At which strain along [001] under uniaxial stress does the mean nearest-neighbour distance of NbIr2RuO8 (Cmm2) reach 1.9958 Å, within 0.0004 Å? We answer this with PBE calculations in the unnamed plane-wave code. Runs are possible only at -1.6, -0.8, 0, +0.8 and +1.6 %, so the answer is limited to these settings.

At 0 %, the first result is 1.9925 Å. The value so far is too low. Since stretching a crystal usually moves its atoms apart, the next run moves to +1.6 %. It gives 1.9959 Å. That meets the target of 1.9958 Å within the tolerance. The search ends after two runs.